Goal: the biaxial strain in the (010) plane at which the minimum direct gap of TaNbO5 (Pmc2_1) reaches 4.742 eV, within 0.010 eV. Calculations with HSE06@PBE in GPAW 26.7.0 answer this. The crystal structures were relaxed beforehand with r2SCAN. Only the settings -1.5, 0, +1.5 and +3 % are available for runs.

The first run, at 0 %, gives 4.638 eV.

The value is too low. With one run the direction is unknown, so we try −1.5 %, which gives 4.740 eV. The target, 4.742 eV, is met within tolerance. Search complete.